### Search over strain along the line at right angles to a shortest lattice vector under uniaxial stress for a chosen band gap of Sn3PbO4 (single layer)

Calculations with optB86b-vdW in VASP were used to find at which strain along the line at right angles to a shortest lattice vector under uniaxial stress the band gap of Sn3PbO4 (single layer) came to 2.591 eV, within 0.010 eV. Before these calculations, all structures had been relaxed using PBEsol. Calculations could be carried out only at -1.6, -0.8, 0, +0.8 and +1.6 %.

The search began at 0 %, where the calculation gave 2.664 eV. The value lay above the target. Since a single run gave no direction, a second was made at -1.6 %, giving 2.734 eV.

The straight line through the two most recent results crossed the target near +1.67 %. At +1.6 %, the nearest available setting, the result was 2.559 eV. A straight line through the last two runs reached the target at about +1.01 %. The nearest available setting, +0.8 %, gave 2.612 eV. The results for the neighbouring settings +0.8 % and +1.6 % lay on either side of 2.591 eV, and both were outside the tolerance. The closest was 2.612 eV, obtained with +0.8 %. Interpolating linearly between the two results gave about +1.12 % for the target.